Among 10 crystals that contain tin, we look for one whose band gap equals 2.360 eV to within 0.100 eV. The band gap is calculated with PBEsol in Quantum ESPRESSO 7.5, one candidate after another. Each candidate's volume per atom is already available from earlier calculations, and the table below sets these values out.

| candidate | volume per atom (Å³) |
|---|---|
| BaGe2SnO7 (Imma) | 11.77 |
| Si2GeSnO8 (Cmm2) | 9.26 |
| Si3SnO8 (P2) | 8.71 |
| Si2GeSnO8 (Imm2) | 9.31 |
| SnSiO4 (Pmmm) | 10.13 |
| Sn2SeS (R-3m) | 24.91 |
| Si2SnC (Fmm2) | 18.55 |
| Co3Sn2S2 (R-3m) | 14.96 |
| GeSnPb2 (P-4m2) | 34.68 |
| Li2AgSn (F-43m) | 16.90 |

Earlier results for crystals that contain tin show that those with a larger volume per atom mostly have a smaller band gap, and this guides our choice among the candidates. The search opens with Co3Sn2S2, whose calculated band gap is 0.000 eV. To raise the result, a candidate with a smaller volume per atom is selected: Si3SnO8 (8.71 Å³), giving 3.745 eV. A linear estimate from the last two results places the target near a volume per atom of 11.02 Å³. Among those left, BaGe2SnO7 comes closest with 11.77 Å³, and the calculation gives 0.920 eV. If we draw a straight line through the last two results, the target falls at a volume per atom of roughly 10.21 Å³. The closest remaining candidate is SnSiO4, at 10.13 Å³, which yields 1.752 eV. A straight line through the last two results puts the target at a volume per atom of about 8.93 Å³. Of the crystals left, Si2GeSnO8 (Cmm2) comes nearest, with 9.26 Å³, and it gives 2.427 eV. That falls within the tolerance, so the search ends here with this crystal after five runs.